**The mean nearest-neighbour distance of Si4Ge7Sn3 (R3m) as a function of biaxial strain in the (0001) plane: search for the target value**

The biaxial strain in the (0001) plane at which the mean nearest-neighbour distance of Si4Ge7Sn3 (R3m) reaches 2.489 Å within 0.001 Å is sought. It is determined by PBE calculations with VASP 6.6.1. Calculations can be carried out only at -1.6, -0.8, 0, +0.8 and +1.6 %.

Starting at 0 %, the result is 2.496 Å. It is known that stretching a crystal usually moves its atoms apart. With the current value too high, -0.8 % was therefore chosen next, and 2.490 Å was obtained. The target of 2.489 Å is thus met within the tolerance, and the search is concluded after two runs.